Target volume per atom for FeNi3 (Cu3Au type): search over biaxial strain in the (001) plane

Calculations with PBE in VASP 6.6.1 are used to determine the biaxial strain in the (001) plane at which the volume per atom of FeNi3 (Cu3Au type) equals 11.104 Å³, within 0.020 Å³. Calculations are available only at the following settings: -4.5, -3, -1.5 and 0 %.

Run 1 is made at -1.5 % and gives 10.949 Å³. It is known that stretching a crystal usually gives it more volume. As the value was too low, the search moved to 0 %, and the result was 11.103 Å³. The deviation from the target is within the tolerance. The search therefore ends.